### Finding the strain along [11-20] under uniaxial stress at which SiC (R3m) reaches a given mean nearest-neighbour distance

At which strain along [11-20] under uniaxial stress does the mean nearest-neighbour distance of SiC (R3m) reach 1.8814 Å, within 0.0007 Å? PET-OMat-S calculations in UPET 0.3.1 answer this. Calculations are available only at the following settings: -1.6, -0.8, 0, +0.8 and +1.6 %.

Starting at +1.6 %, the value comes out as 1.8955 Å. Because stretching a crystal usually moves its atoms apart and the value so far is too high, 0 % is the setting to try next. It gives 1.8946 Å. Still short of the target, the next run goes further, to -0.8 %, and yields 1.8881 Å. Drawing a straight line through the last two results puts the target near -1.62 %. At -1.6 %, the nearest setting, the value is 1.8818 Å. With this value inside the tolerance, the search is complete after four runs.